The minimum direct gap of SiGe (zinc blende) is to reach 1.665 eV within 0.030 eV. The biaxial strain in the (110) plane needed is found by calculations with GLLB-SC in GPAW. Crystal structures relaxed with r2SCAN before these calculations. Calculations can be run at -1, 0, +1 and +2 % and at no other settings.

First run at -1 % gives 2.300 eV.

+1 % is tried next, as the first run, made at the outermost setting, came out too high and left settings on one side only. Result: 1.987 eV.

Still short of the target after a step the right way. At +2 %, further on, the result is 1.677 eV.

The search is complete after three runs, as this result lies within tolerance.